### Picking one of the crystals that contain titanium by its maximum zone-centre phonon frequency without LO shift

I searched 12 crystals that contain titanium for one with a maximum zone-centre phonon frequency without LO shift of 199.7 cm⁻¹, allowing 20.0 cm⁻¹ either way. The maximum zone-centre phonon frequency without LO shift of each candidate came from a separate MACE-MPA-0 calculation in MACE. Previous calculations provide the mean nearest-neighbour distance of all candidates, as follows:

```json
[
  {"candidate": "CaZrTiPbO6 (P4mm)", "mean nearest-neighbour distance (Å)": 2.06},
  {"candidate": "Sc2TiPbO6 (Pmn2_1)", "mean nearest-neighbour distance (Å)": 2.05},
  {"candidate": "Hf2TiTaO8 (Pm)", "mean nearest-neighbour distance (Å)": 2.01},
  {"candidate": "Ba3HfTi2O9 (Cmm2)", "mean nearest-neighbour distance (Å)": 2.13},
  {"candidate": "TiVGe (I4/mmm)", "mean nearest-neighbour distance (Å)": 2.59},
  {"candidate": "TiCr2WC2 (P4mm)", "mean nearest-neighbour distance (Å)": 1.97},
  {"candidate": "TiTaCo6 (P4/mmm)", "mean nearest-neighbour distance (Å)": 2.55},
  {"candidate": "TiTaNbC3 (P3m1)", "mean nearest-neighbour distance (Å)": 2.20},
  {"candidate": "TiNbNi4 (F-43m)", "mean nearest-neighbour distance (Å)": 2.53},
  {"candidate": "Zr2HfTiSe8 (Pmm2)", "mean nearest-neighbour distance (Å)": 2.73},
  {"candidate": "TiNbO4 (Cmmm)", "mean nearest-neighbour distance (Å)": 2.01},
  {"candidate": "Zr3Ti2N5 (C2/m)", "mean nearest-neighbour distance (Å)": 2.19}
]
```

Earlier results for crystals that contain titanium show that those with a larger mean nearest-neighbour distance mostly have a lower maximum zone-centre phonon frequency without LO shift. That gives a sensible way to choose which candidate to try.

I started with CaZrTiPbO6, which gives 850.7 cm⁻¹.

The result is above the target. I therefore moved to a crystal with a larger mean nearest-neighbour distance, namely Zr2HfTiSe8 (2.73 Å), which gives 197.5 cm⁻¹.

This crystal is the answer, since its result is within the tolerance of the target.